To find which of 11 crystals of space group P4/nmm has a density of 12.0 g/cm³ within 0.3 g/cm³, calculations with MACE-MPA-0 in MACE were carried out candidate by candidate. For all candidates, the mean atomic mass is known in advance, as listed below.

```json
[
  {"candidate": "BaSrZrSnO6", "mean atomic mass (u)": 53.1},
  {"candidate": "ZrAu", "mean atomic mass (u)": 144.1},
  {"candidate": "HfTiC2", "mean atomic mass (u)": 62.6},
  {"candidate": "ZrCoGe2", "mean atomic mass (u)": 73.9},
  {"candidate": "ZrCuSi2", "mean atomic mass (u)": 52.7},
  {"candidate": "TaMo", "mean atomic mass (u)": 138.4},
  {"candidate": "NbWC", "mean atomic mass (u)": 96.3},
  {"candidate": "LaAlPt2Si", "mean atomic mass (u)": 116.8},
  {"candidate": "LiBeAs", "mean atomic mass (u)": 30.3},
  {"candidate": "BaIrGe", "mean atomic mass (u)": 134.1},
  {"candidate": "Mn2Sb", "mean atomic mass (u)": 77.2}
]
```

The selection was guided by earlier results for crystals of space group P4/nmm, in which a higher mean atomic mass is mostly accompanied by a higher density. A value of 7.5 g/cm³ was obtained for the first candidate, BaIrGe. As the value fell short of the target, ZrAu, whose mean atomic mass is higher at 144.1 u, was calculated next and gave 12.1 g/cm³. This crystal was therefore identified as the one sought, after two runs.